**Volume per atom across crystals of space group Pm-3m: search for a target value**

The task was to identify, among 10 crystals of space group Pm-3m, a crystal with a volume per atom of 17.8 Å³ ± 0.8 Å³. I calculated candidates one by one using PBE in the unnamed code. Below, each candidate is shown with its mean atomic mass, known in advance.

```
candidate  mean atomic mass (u)
EuBe4                     37.60
Na3ZrHf                   67.74
SnPb3S4                  108.57
HfB3N                     44.99
Be                         9.01
Te                       127.60
Y3Be2                     56.95
Cr3PtC                    72.62
Sb2Se3                    96.09
Cr3RhB                    53.94
```

I guide the choice by a trend seen in earlier results for crystals of space group Pm-3m: those with a higher mean atomic mass mostly have a larger volume per atom.

My first calculation was for HfB3N. It gave 9.4 Å³. The result is below the target. Next came Cr3PtC, with a higher mean atomic mass of 72.62 u, which gave 11.4 Å³. To bring the value up, I picked Sb2Se3, with a higher mean atomic mass (96.09 u), and got 28.7 Å³. I stopped after three runs without finding the crystal. Given the search rule and my results, its mean atomic mass should lie between 72.62 u and 96.09 u, and every untried candidate falls outside that range. The best I reached was 11.4 Å³ for Cr3PtC.